Goal: a formation energy of −1.4551 eV/atom ± 0.0900 eV/atom among 12 crystals that contain bismuth. Candidates are calculated one by one (PBEsol, GPAW).

Already available for all candidates is the mean atomic mass:

| candidate | structure | mean atomic mass (u) |
|---|---|---|
| NbBiSb2O10 | Pm | 50 |
| ScBi3S2O4 | Amm2 | 80 |
| Sc2TiBiO6 | R3 | 44 |
| NaBiTeSe | P3m1 | 110 |
| KCaBi | P4/nmm | 96 |
| AlBBiAs | P3m1 | 80 |
| NaBiSe2 | R-3m | 97 |
| TaV2BiO10 | P4 | 47 |
| Zn3Pt3Bi2 | Pmm2 | 150 |
| In2AgBiSe2 | I-4m2 | 117 |
| Cr2BiSb3 | Pm | 113 |
| AlGaBi2 | R3m | 129 |

In earlier results for crystals that contain bismuth, mean atomic masses and formation energies mostly rise together, a higher mean atomic mass going with a higher formation energy. This guides the choice.

1. The first candidate is Zn3Pt3Bi2, with a formation energy of −0.0894 eV/atom.
2. Too high. Next is NaBiSe2, whose mean atomic mass is lower (97 u). Result: −0.7235 eV/atom.
3. Above the target, so a lower mean atomic mass is needed: ScBi3S2O4, at 80 u, gives −1.4871 eV/atom.

This crystal is therefore the answer, found after three runs.